## Determination of the biaxial strain in the (0001) plane at which Cd2TeSe (P3m1) attains a given mean nearest-neighbour distance

At what biaxial strain in the (0001) plane does the mean nearest-neighbour distance of Cd2TeSe (P3m1) come to 2.689 Å? A result within 0.002 Å is accepted, and each run is made with PBEsol in GPAW. Calculations can be carried out at the following settings only: -1.5, 0, +1.5 and +3 %.

A first run is made at -1.5 %, and a value of 2.662 Å is obtained. It is known that stretching a crystal usually moves its atoms apart. With the current value too low, the setting is therefore moved to 0 %, and 2.675 Å is obtained. The linear estimate from the last two runs is about +1.6 %. Since +1.5 % is the nearest available setting, it is chosen, and it gives 2.688 Å. Since this lies within the tolerance, no further run is needed.

In the table that follows, the runs are reproduced in the sequence in which they were carried out.

| strain (%) | mean nearest-neighbour distance (Å) |
|---|---|
| -1.5 | 2.662 |
| 0 | 2.675 |
| 1.5 | 2.688 |